This search looks for the biaxial strain in the (0001) plane that brings the volume per atom of CdTe (P3_121) to 30.912 Å³ within 0.060 Å³, using CP2K with PBE+D3(BJ). You can choose from -1.5, -0.75, 0, +0.75 and +1.5 %. Other settings cannot be run.

To begin, we calculate at 0 %. The result is 30.284 Å³.

The result so far is too low. Since stretching a crystal usually gives it more volume, the next run moves to +1.5 %, which gives 30.886 Å³. This meets the target within the tolerance. The search took two runs in total.